# Finding the strain along [001] under uniaxial stress that brings In2AsP (P-4m2) to a chosen transverse strain

At which strain along [001] under uniaxial stress does the transverse strain of In2AsP (P-4m2) reach 0.710 %, within 0.070 %? Calculations with PBE in VASP 6.6.1 answer this. Only the settings -2, -1, +1 and +2 % are available for calculation.

Starting at +2 %, we get -0.666 %.

The value so far is too low. Since a crystal that is stretched in one direction usually shrinks across it, the next run moves to -1 %, which gives 0.362 %.

Drawing a straight line through the two latest points puts the target near -2.0 %. At -2 %, the nearest setting we can use, the value is 0.725 %.

The value falls inside the tolerance around the target, which ends the search after three runs.